Searching among crystals that contain gallium for a target mean nearest-neighbour distance

This search goes through 16 crystals that contain gallium looking for a mean nearest-neighbour distance of 2.46 Å (tolerance 0.03 Å). Each candidate is calculated on its own, using AM05 in VASP.

For guidance, the mean atomic mass of each candidate, already known:

```
candidate  structure  mean atomic mass (u)
Ga4Ge2SeS        I-4                  66.9
Sc3GaN4         R-3m                  32.6
AlGa4Sb5       I-4m2                  91.5
GaCuSn          I4mm                  84.0
AlGa2Sb3       I-4m2                  88.6
AlGa4N5        I-4m2                  37.6
LaGaO3          R-3c                  51.3
GaInHgTe4        I-4                 127.9
Y2AlGa3N6         Cm                  41.5
Ga2InAs3        Imm2                  79.8
Ga3BP2N2       P-4m2                  38.7
Ga3In2P5         R3m                  59.4
GaAgTe2        I-42d                 108.2
GaBPN           P3m1                  31.4
GaAlN2         P-4m2                  31.2
GaCuTeS           Cc                  73.2
```

In earlier results for crystals that contain gallium, those with a higher mean atomic mass mostly showed a larger mean nearest-neighbour distance. So we lean on the mean atomic mass when choosing. Ga3In2P5 goes first and gives 2.40 Å. That falls short. Trying a higher mean atomic mass with Ga4Ge2SeS (66.9 u) gives 2.44 Å. This is the crystal we were looking for, found after two runs.